The share of Pd replaced by Pt is varied until the lattice parameter c of NiCuPd4Sn2 (Pmmm) equals 7.705 Å to within 0.001 Å. Each run is a calculation with r2SCAN in the unnamed code. Runs can be carried out at 0, 6.25, 12.5 and 25 % only.

An initial calculation at 12.5 % yields 7.718 Å.

This is too high. Since a single run does not show in which direction to move, a second run is made at 0 %, giving 7.704 Å.

The result matches the target within the tolerance, and the workflow stops after two runs.

From the runs on either side, the setting that gives exactly 7.705 Å is estimated by interpolation to be about 0.89 %.